The density of ScN (rock salt) depends on the share of Sc replaced by Y. We look for the share of Sc replaced by Y at which it equals 4.8 g/cm³, within 0.1 g/cm³. All runs use PET-MAD-S 1.6 in UPET. The allowed settings are 0, 25, 50, 75 and 100 %, and no others.

We begin at 50 %. The result is 5.1 g/cm³.

We are above the target. To find the direction, we make a second run at 100 %. It yields 5.8 g/cm³.

We draw a straight line through the last two results. It meets the target near 29 %. We run at 25 %, the closest setting, and get 4.8 g/cm³.

This is within the tolerance. The search ends here.

Here are all the runs in a single table. The rows follow the sequence of the work.

| share replaced (%) | density (g/cm³) |
|---|---|
| 50 | 5.1 |
| 100 | 5.8 |
| 25 | 4.8 |